Among 13 films that contain selenium, we searched for one with an electron affinity of 3.36 eV, within 0.07 eV, calculating the electron affinity with PBE in CP2K for one candidate at a time. The geometries were taken from an earlier relaxation with PBEsol. Prior calculations supplied the band gap for the candidates, which is tabulated as follows.

```
candidate          crystal structure    film  band gap (eV)
Ge4SnTe3Se2(010)                  Cm   4.1 Å            0.7
Pb5TeSe4(100)                   C2/m  12.6 Å            0.7
Hg5TeSe2S2(100)                 Imm2   8.7 Å            0.5
Pb2SeS(10-10)                   R-3m   4.9 Å            1.2
La2SeO2(11-20)                 P-3m1   4.0 Å            2.5
ZnCdSeS(11-20)                  P3m1   6.1 Å            2.1
SnPb4Se5(100)                 I4/mmm   4.3 Å            1.3
GeSe2(110)                     I-42d  14.3 Å            1.3
Cd2Hg3Te3Se2(100)               Imm2   6.8 Å            1.0
Mg5Se2S3(010)                     Cm   6.1 Å            2.8
MnCdTeSe(11-20)                  R3m   8.7 Å            0.6
TiSnSe4(110)                    Imma  10.4 Å            0.5
BaTiAg2Se4(010)                 I222  11.2 Å            0.7
```

For films that contain selenium, earlier results indicated that the electron affinity was mostly smaller when the band gap was larger. The choice of candidates followed this trend. The search started with Pb5TeSe4(100) and obtained 3.83 eV. To lower the result, we selected Pb2SeS(10-10), whose band gap of 1.2 eV was larger, and obtained 3.51 eV. This result was too high, so a crystal with a larger band gap was taken next: SnPb4Se5(100), with 1.3 eV, gave 3.37 eV. This crystal was therefore identified as the one sought, and the search ended after three runs.